At what biaxial strain in the (10-10) plane does Al4C3 (R-3m) reach a mean nearest-neighbour distance of 1.936 Å, to within 0.002 Å? Calculations with r2SCAN in VASP can settle this. You can't pick an arbitrary value here. Runs are possible only at -3, -2, -1 and 0 %.

Starting at 0 %, the run gives 1.961 Å.

The value so far is too high. Since stretching a crystal usually moves its atoms apart, the next setting to try is −2 %, and that gives 1.935 Å. The result is within the tolerance around the target, which ends the search after two runs.